There are 10 crystals of space group P2/m to choose from, and the goal is a mean nearest-neighbour distance of 2.4693 Å within 0.0100 Å. Candidates are calculated in turn with PBE+D3(BJ) in VASP 6.6.1. Here is the mean atomic mass for all candidates, which was known beforehand.

| candidate | mean atomic mass (u) |
|---|---|
| MgZnI4 | 100 |
| NbPtTe4 | 133 |
| Bi2As2Te5Se | 128 |
| Zr2HfTiTe8 | 119 |
| Hf3NbS8 | 74 |
| GeSnS4 | 53 |
| MgCdCl4 | 46 |
| TaAlTe4 | 120 |
| In2SeS | 85 |
| VInTe4 | 113 |

Earlier results for crystals of space group P2/m show that those with a higher mean atomic mass mostly have a larger mean nearest-neighbour distance. That guides the choice of the next candidate. I started with VInTe4 and got a mean nearest-neighbour distance of 2.7220 Å. The last result lies above the target. Going to a lower mean atomic mass, the choice is GeSnS4 with 53 u, giving 2.4626 Å. The value is acceptably close to 2.4693 Å, which makes this crystal the answer.